## Tuning the mean nearest-neighbour distance of KSnAs (P6_3mc) by thickness of a film with (10-10) faces

The aim is to find the thickness of a film with (10-10) faces at which the mean nearest-neighbour distance of KSnAs (P6_3mc) reaches 2.784 Å, within 0.005 Å. Calculations with PBEsol in GPAW are used to answer this. Runs can be carried out at 3.6, 7.1, 10.7 and 14.2 Å, and at no other settings.

Starting at 7.1 Å, the calculation returns 2.843 Å. A second run at 14.2 Å serves to find the direction, as the first value is too high. This run yields 2.873 Å. Since the last step moved away from the target, the search turns to the other side, to 3.6 Å, which gives 2.782 Å. Since the target of 2.784 Å is met within the tolerance, the search stops here.